Calculations with PET-OMAD-S, performed in UPET 0.3.1, are used to locate the share of O replaced by S at which WO3 (ReO3 type) has a shear modulus of 94.03 GPa, within 4.00 GPa. Calculations are available only at the following settings: 0, 33.3, 66.7, 83.3 and 100 %.

A first calculation at 66.7 % yields 62.42 GPa. The value falls short of the target. Since one point alone gives no direction, a further run follows at 83.3 %, yielding 41.79 GPa. On a linear estimate from the last two runs, the target lies near 41 %. The nearest setting on offer is 33.3 %, with a result of 95.12 GPa. This meets the target within the tolerance, and three runs were needed in all.